## Matching a desired elastic constant C13 within a set of crystals that contain selenium

We look for a crystal among 11 crystals that contain selenium whose elastic constant C13 is 34.48 GPa, to within 0.60 GPa. Each candidate is calculated in turn with Stillinger-Weber, using LAMMPS 22 Jul 2025.

Earlier calculations provide the mean nearest-neighbour distance for every candidate, as summarised below.

| candidate | mean nearest-neighbour distance (Å) |
|---|---|
| Zn3Cd5SeS7 (P3m1) | 2.440 |
| Cd2SeS (I-42d) | 2.556 |
| Cd2HgTe2Se (P3m1) | 2.706 |
| Zn4CdTeSe4 (R3m) | 2.500 |
| Zn3Hg3TeSe3S2 (P31m) | 2.472 |
| Zn4Te2SeS (P3m1) | 2.475 |
| Hg5TeSe4 (I-4m2) | 2.654 |
| Hg4Te2SeS (P3m1) | 2.654 |
| Cd4Te2SeS (P3m1) | 2.647 |
| Hg8Te4Se3S (P3m1) | 2.646 |
| Hg5TeSeS3 (R3m) | 2.576 |

Among crystals that contain selenium, a larger mean nearest-neighbour distance has mostly gone together with a lower elastic constant C13 in earlier results. The search uses this as a guide.

The first candidate is Hg5TeSeS3, and its elastic constant C13 comes out as 42.93 GPa.

That is above the target, so we choose Cd2HgTe2Se, whose mean nearest-neighbour distance of 2.706 Å is larger. It gives 29.75 GPa.

To bring the value up, we go to a smaller mean nearest-neighbour distance. The candidate Hg8Te4Se3S, at 2.646 Å, gives 34.61 GPa.

This is the crystal that was looked for, so the search ends here.